Which of 14 crystals that contain magnesium has an effective electron mass of 0.393 mₑ, to within 0.020 mₑ? To answer this, the effective electron mass is calculated with PBEsol in VASP 6.6.1 for one candidate at a time.

The band gap of each candidate is known from earlier calculations and is listed below.

| candidate | structure | band gap (eV) |
|---|---|---|
| MgScSe2I | I-4m2 | 1.699 |
| MgF2 | fluorite | 6.274 |
| Mg3As2 | Pn-3m | 0.603 |
| Mg3ZnSe4 | Cm | 2.006 |
| MgZnCd2Se4 | Cm | 0.987 |
| Mg3Zr2O7 | I4/mmm | 0.770 |
| MgInSe2I | P2/m | 0.507 |
| Mg5Hg2O7 | R-3m | 0.979 |
| MgHgGeSnO6 | R3 | 1.261 |
| Mg5SnO6 | Cm | 1.782 |
| MgZn3C4N8 | C2 | 3.519 |
| MgZn2S3 | P3m1 | 2.258 |
| MgZn5Cd2O8 | Pm | 0.425 |
| Mg4CdO5 | Immm | 2.259 |

For crystals that contain magnesium, earlier results suggest that a larger band gap usually accompanies a larger effective electron mass, and the candidates are chosen with this in mind. The search begins with MgZnCd2Se4, whose effective electron mass is calculated to be 0.099 mₑ. The result lies below the target. A candidate with a larger band gap is therefore selected, namely MgZn3C4N8, at 3.519 eV, and its calculation yields 0.801 mₑ. The last two results, joined by a straight line, point to a band gap of about 2.047 eV. This is best matched among the remaining candidates by Mg3ZnSe4 (2.006 eV), for which the value is 0.165 mₑ. A straight line through the preceding two results meets the target at a band gap of approximately 2.548 eV. The candidate closest to this is Mg4CdO5, with 2.259 eV, and it yields 0.313 mₑ. The search concluded without a result after four runs. Taken together with the guiding criterion, the computed values indicate a band gap between 2.259 eV and 3.519 eV for the sought crystal, but no untried candidate lies within that range. Of the crystals studied, Mg4CdO5 came nearest, with 0.313 mₑ.